**Adjusting pressure to reach a set density for MgAg (CsCl type)**

Aim: find the pressure at which MgAg (CsCl type) has a density of 6.6 g/cm³, within 0.1 g/cm³. Calculations with PBE+D3 in CP2K. The calculations can be done at 0, 4, 8, 12 and 16 GPa and at no other settings.

Initial setting 0 GPa. Result: 5.9 g/cm³.

The value is too low. Pressure raises the density, so the search moves to 8 GPa, which gives 6.6 g/cm³.

The target was 6.6 g/cm³, and this result is within tolerance. Done.